We want to find which of 8 crystals of space group P6_3/mmc has a maximum zone-centre phonon frequency without LO shift of 589.53 cm⁻¹, within 70.00 cm⁻¹. We calculate the maximum zone-centre phonon frequency without LO shift for one candidate at a time with PBE in VASP. The following table gives the mean atomic mass for each candidate, which is known before the search.

| candidate | mean atomic mass (u) |
|---|---|
| YCuO2 | 46.11 |
| CaReH9 | 21.40 |
| BaReH9 | 30.24 |
| Rh | 102.91 |
| Li3As | 23.94 |
| SrGa2P2 | 57.80 |
| SrReH9 | 25.72 |
| AlW2N | 102.17 |

To choose the next candidate, I rely on earlier results for crystals of space group P6_3/mmc: those with a higher mean atomic mass mostly have a lower maximum zone-centre phonon frequency without LO shift.

For the first candidate, SrReH9, we obtain 2096.32 cm⁻¹.

Since the last value is too high, the next candidate is AlW2N, with a higher mean atomic mass of 102.17 u. We obtain 581.56 cm⁻¹.

This matches 589.53 cm⁻¹ within the tolerance, so the search ends here after two runs.